In this example, the biaxial strain in the (0001) plane is sought at which the mean nearest-neighbour distance of Ge2SbAsTe5 (P3m1) reaches 2.940 Å, within 0.002 Å. The question is answered by calculations with rev-vdW-DF2 in VASP. The choice of settings is limited, since a run can be set up only at -1.5, -0.75, 0, +0.75 and +1.5 %.

At 0 %, the first run gives 2.957 Å. A value that is too high has been obtained. As stretching a crystal usually moves its atoms apart, the next run is made at −1.5 %. This run yields 2.940 Å. The target is therefore met within the tolerance, and the search ends here after two runs.